The task is to find the pressure at which HfWO5 (Pmn2_1) has a band gap of 3.12 eV, to within 0.01 eV, using calculations with PBE0@PBE in GPAW 26.7.0. All calculations start from structures that were relaxed with PBE in a previous step. For this task, the runs have been set up at 0, 2.5, 5 and 10 GPa and at no other settings.

At 0 GPa, where we start, the calculation gives 3.26 eV. Since the first run already sat at an end of the range and came out too high, the search can only move the other way. 5 GPa gives 3.12 eV. This result is within the tolerance, which completes the search.